For AlGa2As2P (Imm2), the question was at which biaxial strain in the (001) plane its band gap would equal 1.11 eV, within 0.01 eV. It was answered with PBE calculations run in VASP 6.6.1. The calculations could be set up only at the following settings: -1, -0.5, 0, +0.5 and +1 %.

The first run, at 0 %, gave 1.07 eV. The value was below the target. With only one run the direction was unknown, so a second run followed at +0.5 %, giving 1.05 eV. A linear estimate from the last two runs put the target at about −1.00 %, so the next run was at −1 %, the closest setting available. It gave 1.12 eV. The result matched the target of 1.11 eV within the tolerance, and no further runs were made.